### Which of the crystals that contain germanium has the wanted transverse speed of sound?

This example searches 11 crystals that contain germanium for a transverse speed of sound of 4.43 km/s, within 0.07 km/s. Using LAMMPS with rigid-ion Morse, we calculate the candidates one by one. For each candidate, the volume per atom is known from earlier calculations:

\begin{tabular}{lrr}
\hline
candidate & structure & volume per atom (Å³) \\
\hline
Li2Al2SiGe3O12 & P1 & 10.620 \\
ZrGe2SnO8 & P-1 & 10.066 \\
SrCoGe2O6 & C2/c & 13.096 \\
MgZn3Ge2O8 & R-3m & 10.124 \\
SiGe2SnO8 & C2/c & 9.724 \\
GeO2 & rutile & 9.404 \\
Mg2Ge3O8 & C2/m & 10.553 \\
ZrGeO4 & Pmmm & 11.248 \\
Si3GeO8 & C2 & 14.488 \\
Ti2SiGeO8 & Imm2 & 9.675 \\
Zr6SiGeO16 & C2 & 11.165 \\
\hline
\end{tabular}

The choice is guided by earlier results for crystals that contain germanium. In these, a larger volume per atom mostly comes with a lower transverse speed of sound. For the first candidate, SrCoGe2O6, the transverse speed of sound is 2.82 km/s. As the value falls short of the target, a crystal with a smaller volume per atom is chosen next. This is ZrGe2SnO8, at 10.066 Å³, and the result is 4.44 km/s. Since the result lies within the tolerance of the target, this is the crystal we were searching for.